The aim here is a volume per atom of 10.816 Å³ for ZrNb4C2N3 (R3m), to within 0.020 Å³, by adjusting the biaxial strain in the (0001) plane. Each trial is a calculation with PBEsol in VASP 6.6.1. It helps to keep in mind that the calculations cover just -1.6, -0.8, 0, +0.8 and +1.6 %, and nothing beyond these settings.

The search opens at 0 %, with a result of 10.994 Å³.
With the current result too high, physics offers a clear hint: stretching a crystal usually gives it more volume. Following that hint, the search moves to -1.6 %, which gives 10.811 Å³.
With this, the target of 10.816 Å³ is met within the tolerance, and no further runs are needed.
The runs also allow an interpolated estimate: exactly 10.816 Å³ at about -1.556 %.